I looked for the biaxial strain in the (11-20) plane at which the band gap of Zn3BeS4 (P3m1) hits 2.33 eV (tolerance 0.02 eV), using PBEsol in GPAW 26.7.0. All structures had been relaxed with r2SCAN before these runs. Runs are only available at -2, -1, 0, +1 and +2 %.

The first run, at 0 %, gives 2.48 eV. That is too high, and one run doesn't tell which way to go, so I tried +2 %: 2.19 eV. Drawing a straight line through the last two results gives about +1.0 %. At +1 %, the closest setting, the result is 2.34 eV. That is within the tolerance, so the search stops here.